Screening point defects in crystals that contain arsenic for a target change in volume per atom

Out of 10 point defects in crystals that contain arsenic, one is sought whose change in volume per atom equals 0.86 % within 0.08 %. The change in volume per atom is computed candidate by candidate with PBEsol in the unnamed plane-wave code.

The starting point is the distance to the site's neighbours of each candidate, taken from earlier calculations. The table lists them.

\begin{tabular}{lrrr}
\hline
candidate & crystal structure & defect & mean distance to neighbours (Å) \\
\hline
Al4As3P & Amm2 & Te-doped, cell of 64 atoms & 2.694 \\
Al2In3As2P3 & R3m & 16.7\% Te & 2.784 \\
Al4In3As7 & R3m & P-doped, cell of 42 atoms & 2.427 \\
In5As3N2 & R3m & Fe-doped, cell of 30 atoms & 2.153 \\
CdGeAs2 & I-42d & Ga-doped, cell of 32 atoms & 2.444 \\
LaAs & rock salt & 6.25\% Sn & 3.160 \\
Al2SbAs & P3m1 & 16.7\% Zn & 2.485 \\
In4SbAsP2 & Cm & Te-doped, cell of 32 atoms & 2.879 \\
AlInSbAs & P3m1 & Pb-doped, cell of 36 atoms & 2.821 \\
In8As5N3 & I-4m2 & Si-doped, cell of 32 atoms & 2.577 \\
\hline
\end{tabular}

The choice among candidates rests on a trend seen earlier for point defects in crystals that contain arsenic. There, a larger change in volume per atom mostly accompanies a larger distance to the site's neighbours.

The calculation begins with Fe-doped In5As3N2 and yields -2.15 %. Since the result is too low, a candidate with a larger distance to the site's neighbours is chosen. Te-doped In4SbAsP2 has a distance to the site's neighbours of 2.879 Å and gives 0.91 %. It meets the target of 0.86 % within the tolerance. The search ends after two runs.